The question here is which biaxial strain in the (10-10) plane brings the mean nearest-neighbour distance of AlCu (R-3m) to 2.5730 Å, within 0.0010 Å. We answer it with EAM calculations in LAMMPS 22 Jul 2025. The choice is limited to the settings that can actually be calculated, namely -0.5, 0, +0.5 and +1 %.

We start at 0 % and get 2.5595 Å.
The value so far is too low. Since stretching a crystal usually moves its atoms apart, the next setting to try is +1 %, which gives 2.5736 Å.
This meets the target of 2.5730 Å within the tolerance, so no further runs are needed. In all, the search took two runs.
If we interpolate between the runs, exactly 2.5730 Å falls at about +0.957 %.